At which biaxial strain in the (0001) plane does the maximum zone-centre phonon frequency without LO shift of HfMoN2 (P-6m2) reach 529.2 cm⁻¹, to within 2.0 cm⁻¹? Calculations with PBEsol in the unnamed code answer the question. The available runs cover -2, -1, 0, +1 and +2 % and nothing in between.

We start at -2 % and obtain 510.2 cm⁻¹. With the first run at an extreme setting already falling short, the search can move in one direction only. It continues with -1 % and obtains 529.8 cm⁻¹. This lies close enough to the target to end the search.